Pressure as a route to a target lattice parameter c in ZnS (P6_3mc)

For ZnS (P6_3mc), we seek the pressure at which the lattice parameter c comes to 24.313 Å within 0.030 Å, using LDA calculations in SIESTA. Calculations are available only at 0, 2, 4, 6 and 8 GPa, so the answer must be chosen from these settings.

The search begins at 0 GPa with a value of 24.652 Å.

Because pressure usually shortens the lattice parameters, a value that is too high calls for a move to 4 GPa. That setting gives 24.312 Å.

This meets the target of 24.313 Å within the tolerance, and no further runs are needed.